Among 9 crystals of space group R3m, we want the one that reaches an elastic constant C33 of 67.14 GPa, within 10.00 GPa. We compute the elastic constant C33 with PET-OMAD-S in UPET, one crystal after another.

We know the volume per atom of every candidate from earlier calculations. The table shows them.

| candidate | volume per atom (Å³) |
|---|---|
| ZnCd3HgTe5 | 33.05 |
| ZrTi4Nb3N8 | 10.06 |
| Y2ScAlN4 | 11.97 |
| Hf3VC2N2 | 11.03 |
| Al2In2Sb3P | 29.26 |
| Hf2TiMoN4 | 10.49 |
| ZrHf2Nb2N5 | 11.08 |
| Ga7As3N4 | 15.72 |
| ZnCdAsCl | 25.53 |

For crystals of space group R3m, earlier results tell us something useful: when the volume per atom is larger, the elastic constant C33 is mostly lower. So we let the volume per atom steer the search. We start with Al2In2Sb3P, and its elastic constant C33 comes out at 98.28 GPa. Since we're above the target, we try ZnCd3HgTe5, with its larger volume per atom of 33.05 Å³. It gives 72.79 GPa. That is the one we want, so we stop the search after two runs.